Among 10 crystals of space group C2/m, a crystal with a density of 7.38 g/cm³ within 0.30 g/cm³ is sought. The density is calculated for one candidate at a time, with PET-OMat-S in UPET. The mean atomic mass is already known for each candidate and is listed below.

| candidate | mean atomic mass (u) |
|---|---|
| CrFe4 | 55 |
| ZrTa2N3 | 83 |
| TiNbAl6 | 38 |
| YSc8Ga2InN12 | 36 |
| Li2CrCoO4 | 24 |
| La2Nb2O9 | 47 |
| Fe3Ni2Pt | 80 |
| ZrHf3Ti2N6 | 67 |
| SiO2 | 20 |
| Al5Co2Ru3 | 56 |

The choice is guided by earlier results for crystals of space group C2/m, in which a higher mean atomic mass mostly came with a higher density.

The density of ZrTa2N3, taken first, comes out as 12.18 g/cm³.

A lower mean atomic mass is sought because the last value is too high. The candidate La2Nb2O9 (47 u) is taken and gives 5.09 g/cm³.

The last two results, joined by a straight line, point to a mean atomic mass of about 59 u. The candidate Al5Co2Ru3, with 56 u, lies closest and gives 7.18 g/cm³.

The crystal sought is thereby found, and no further candidates are examined.